Among 11 crystals that contain bromine, one with a band gap of 0.858 eV to within 0.090 eV was sought. Candidates were calculated one at a time with optB88-vdW in CP2K. Each candidate's formation energy has been obtained in earlier calculations. The values are summarised in the following table.

| candidate | structure | formation energy (eV/atom) |
|---|---|---|
| CsGeI2Br | Pmmm | -1.27 |
| CsPbI2Br | Pmmm | -1.45 |
| Hf2Ti2BrN4Cl3 | Pm | -1.98 |
| InAuBrCl | Amm2 | -0.61 |
| Cs2SnBr5Cl | I4mm | -1.65 |
| Ca2AsBr | P-6m2 | -1.56 |
| AlPd3Pb2Br2 | Imm2 | -0.35 |
| Cs2SnBr2Cl4 | I4/mmm | -1.73 |
| InCuBrCl | Amm2 | -0.63 |
| Hf2BrN2Cl | Pmm2 | -2.15 |
| LiCuBrCl | P3m1 | -1.19 |

Among crystals that contain bromine, a higher formation energy has mostly gone with a smaller band gap in earlier results, and the choice of candidates follows this trend. For Hf2Ti2BrN4Cl3, the first candidate, the result is 1.192 eV. The value lies above the target. The search therefore moves to Cs2SnBr5Cl, whose formation energy of -1.65 eV/atom is higher, and obtains 0.919 eV. At 0.919 eV, Cs2SnBr5Cl meets the target, which completes the search after two runs.